Searching crystals with the zinc-blende structure for a target band gap

Which of 9 crystals with the zinc-blende structure has a band gap of 2.288 eV, within 0.100 eV? We calculate the band gap for one candidate at a time with LDA in FLEUR. Before the calculations, each structure was relaxed using PBE. The mean atomic mass needs no new calculation. Its values for all candidates are:

```
candidate	mean atomic mass (u)
GeSn	96
InN	64
BN	12
ZnO	41
SiGe	50
ScN	29
SiSn	73
AlN	20
GaN	42
```

For crystals with the zinc-blende structure, earlier results link a higher mean atomic mass to a smaller band gap in most cases. The choice of candidates follows this rule. First we calculate GeSn: the band gap is 0.000 eV. This is too low, so the next candidate has a lower mean atomic mass: InN, with 64 u. It gives 0.000 eV. The value is too low. ScN, with a lower mean atomic mass of 29 u, comes next and gives 2.308 eV. The search ends with this crystal, which meets the target after three runs.